## Selecting from crystals of space group P3m1 by minimum optical phonon frequency

The aim is to find which of 9 crystals of space group P3m1 has a minimum optical phonon frequency of 19 cm⁻¹, to within 3 cm⁻¹. The minimum optical phonon frequency is calculated for one candidate at a time with SevenNet-l3i5 in SevenNet.

The volume per atom of each candidate, known from earlier calculations, is listed below.

| candidate | volume per atom (Å³) |
|---|---|
| Si3Ge2Sn | 23.7 |
| TiSi2SnC2 | 15.3 |
| VMoN2 | 9.6 |
| Ti2TaMoCN3 | 10.5 |
| Mg2Mn2Te3Se | 24.8 |
| CrW7N8 | 10.0 |
| ZnSnN2 | 14.1 |
| LaAlO3 | 13.8 |
| SrZn2CO | 14.9 |

In earlier results for crystals of space group P3m1, those with a larger volume per atom have mostly had a lower minimum optical phonon frequency. This trend, which holds for crystals of space group P3m1, is used to guide the choice. TiSi2SnC2 is tried first and gives 44 cm⁻¹. As the result is too high, the search moves to a larger volume per atom, choosing Si3Ge2Sn (23.7 Å³). This gives 61 cm⁻¹. Contrary to the rule of thumb, Si3Ge2Sn takes the value further from the target. Evidently the volume per atom is not the only factor. As the result is too high, the search moves to a larger volume per atom, choosing Mg2Mn2Te3Se (24.8 Å³). This gives 17 cm⁻¹. This crystal is therefore the one that was looked for, and no further candidates need checking.